Determination of the share of Sr replaced by Ba required for a target formation energy in Sr3Ca3Hg4 (Amm2)

For Sr3Ca3Hg4 (Amm2), the share of Sr replaced by Ba required to bring the formation energy to -0.4938 eV/atom, within 0.0020 eV/atom, was established by a series of PBEsol calculations with VASP. No runs are possible at settings other than 0, 33.3, 66.7 and 100 %.

At 100 %, a value of -0.4521 eV/atom was obtained. The first run sat at the edge of the available settings and exceeded the target. The search therefore moved inward to 66.7 %, where the result was -0.4620 eV/atom. The result moved toward the target without reaching it. A run at 33.3 %, further in the same direction, gave -0.4785 eV/atom. From a straight line through the two most recent points, the target is expected at about 2 %. The run at 0 %, the nearest available setting, yielded -0.4945 eV/atom. The condition is fulfilled at 0 %, where -0.4945 eV/atom was found. In total, four runs were required.